### Matching a wanted mean nearest-neighbour distance across crystals that contain iron

Which of 11 crystals that contain iron has a mean nearest-neighbour distance of 2.4827 Å within 0.0200 Å? Mean nearest-neighbour distance is calculated one candidate at a time with r2SCAN in the unnamed code.

The candidates with their known mean atomic mass:

```
candidate        structure  mean atomic mass (u)
ZnFeO2              P4/mmm                 38.31
Ba2FeMoO6            Fm-3m                 52.24
FeCu2GeSe4           I-42m                 71.43
VFeP          half-Heusler                 45.92
FeN            zinc blende                 34.93
FeCoSi4             P4/mmm                 37.85
Ba2TaFeO6            Fm-3m                 60.74
FeCoSi4               R-3m                 37.85
FeAsI               Pmn2_1                 85.89
Mn2Fe2Ni7Pt5            P2                100.49
Al3Fe4              I4/mmm                 43.48
```

In earlier results for crystals that contain iron, mean atomic masses and mean nearest-neighbour distances mostly rise together: a higher mean atomic mass usually means a larger mean nearest-neighbour distance. This guides the choice.

The first candidate, Ba2FeMoO6, gives 2.1463 Å. Since the target is undershot, the next candidate is FeAsI, whose mean atomic mass is higher at 85.89 u, and it returns 2.4408 Å. Since the result falls short, the next pick has a higher mean atomic mass: Mn2Fe2Ni7Pt5 at 100.49 u, yielding 2.5577 Å. After three runs, the search stops without a result. Its rule and the values found so far call for a mean atomic mass between 85.89 u and 100.49 u, and no candidate left to try lies in that range. The closest value, 2.4408 Å, belongs to FeAsI.